Here the volume per atom of Al2NiAg (R3m) should come out at 15.3 Å³, within 0.1 Å³. The unknown is the biaxial strain in the (0001) plane. We search for it with MACE-MPA-0 runs in MACE. Calculations can be run at -3, -1.5, 0, +1.5 and +3 %, and at no other setting.

We start at +3 %. The result is 15.6 Å³.

The current value is too high. It is known that stretching a crystal usually gives it more volume. This points towards 0 %, which gives 15.0 Å³.

Fit a straight line to the last two points. It meets the target at about +1.5 %. So the next run is at +1.5 %, the nearest setting, and gives 15.3 Å³.

The target is met, so the search finishes.